The task is to find, among 11 crystals of space group Pm-3m, one whose density equals 4.7 g/cm³ to within 0.1 g/cm³. Candidates are calculated one after another with SCAN, using VASP 6.6.1. As a guide, the following table gives the mean atomic mass of each crystal, already known.

```
candidate	mean atomic mass (u)
Mg3SiO	23.40
Sc3AlC	34.77
Sc3InC	52.34
Sr3ZnO	68.85
CaB6	14.99
Ba3ZnO	98.67
ScRh3B	72.90
LaB6	29.11
Sc3GaC	43.32
Ca3ZnO	40.32
Sr3PbO4	66.76
```

In crystals of space group Pm-3m, as earlier calculations show, a higher mean atomic mass mostly coincides with a higher density. The search takes this tendency as its guide. Calculated first, Sc3AlC has a density of 3.2 g/cm³. With the value below the target, Sc3InC is chosen for its higher mean atomic mass of 52.34 u. Its result is 4.7 g/cm³. The result identifies this crystal as the one sought, which concludes the search.